## Finding the thickness of a film with (100) faces that gives GaAlN2 (Pmn2_1) its target electron affinity

Task for GaAlN2 (Pmn2_1): tune the thickness of a film with (100) faces until the electron affinity hits 3.63 eV, within 0.01 eV. All runs use PBE in Quantum ESPRESSO 7.5. The setup allows runs at 4.8, 6.3, 7.9 and 9.5 Å and at no other settings.

The run at 4.8 Å gives 3.88 eV. At the extreme setting tried first, the value is too high, so only one direction is open. The next run takes 7.9 Å and returns 3.60 eV. We narrow in between 4.8 Å and 7.9 Å with a run at 6.3 Å, which yields 3.63 eV. That lies close enough to 3.63 eV, and the search ends after three runs.